Task: find the biaxial strain in the (001) plane that brings the density of In2TeS (Fmmm) to 5.34 g/cm³. The result may deviate by 0.01 g/cm³. We compute with PET-MAD-S 1.6 in UPET 0.3.1. Only the following settings can be computed: -1.6, -0.8, 0, +0.8 and +1.6 %.

At -0.8 %, the first run yields 5.45 g/cm³. The value so far is too high. We know that stretching a crystal usually lowers its density. The next setting is therefore 0 %. It gives 5.39 g/cm³.

From the last two runs, a straight line gives about +0.67 %. We take +0.8 %, the nearest setting. It returns 5.34 g/cm³. This is close enough. The search is complete after three runs.

The next table gives each run from this solution in sequence.

| strain (%) | density (g/cm³) |
|---|---|
| -0.8 | 5.45 |
| 0 | 5.39 |
| 0.8 | 5.34 |